# Effective electron mass of ZnSnS2 (P-6m2) as a function of pressure

For ZnSnS2 (P-6m2), the pressure is sought at which the effective electron mass equals 0.832 mₑ, within 0.010 mₑ. Calculations with GLLB-SC, carried out in GPAW, provide the answer. Structural relaxation preceded these calculations and was carried out with rev-vdW-DF2. Calculations can be performed only at the following settings: 0, 0.5, 1 and 1.5 GPa.

The search begins at 1 GPa, where the value obtained is 0.640 mₑ. This is too low. Since a single run does not show in which direction to proceed, a second run is made at 0.5 GPa. It gives 0.728 mₑ. On a linear estimate from the preceding two runs, the target should be met near −0.09 GPa. The next run is at 0 GPa, the nearest setting available, and gives 0.826 mₑ. The result is thus close enough to the target, and the search is complete after three runs.